### Adjusting the electron affinity of ZrBrN (single layer) by biaxial strain in its plane

The biaxial strain in its plane is varied until the electron affinity of ZrBrN (single layer) equals 4.856 eV to within 0.010 eV. Each run is a calculation with LDA in CP2K. The set of admissible settings is restricted to -2, -1, 0, +1 and +2 %.

The first run, at −1 %, gives 4.937 eV. This is too high. Since a single run does not show in which direction to move, a second run is made at +1 %, giving 5.058 eV. On a linear estimate from the last two runs, the target lies near −2.3 %. The closest setting available is −2 %, and the result there is 4.862 eV. The deviation from 4.856 eV is within the tolerance. The search is therefore complete after three runs.

The following table records every run described above, in the order of execution.

```
strain (%)  electron affinity (eV)
−1                           4.937
1                            5.058
−2                           4.862
```